The target is a volume per atom of 8.145 Å³ for V2CN (P4/mmm), to within 0.020 Å³. Runs with LDA in SIESTA 5.4.2 at different values of the biaxial strain in the (110) plane are used to locate it. The available settings for this search are -2.4, -1.6, -0.8 and 0 %, so the answer has to be taken from these alone.

The initial setting is 0 %, and it gives 8.473 Å³.
With the value too high, the choice of the next setting follows from the fact that stretching a crystal usually gives it more volume. Accordingly, -0.8 % is tried next, and it yields 8.365 Å³.
Drawing a straight line through the two most recent points gives roughly -2.43 % for the target. The closest setting we can use is -2.4 %, and it yields 8.156 Å³.
This lies within the tolerance, which completes the search.

The runs are gathered below in the order they were performed.

```
strain (%)	volume per atom (Å³)
0	8.473
-0.8	8.365
-2.4	8.156
```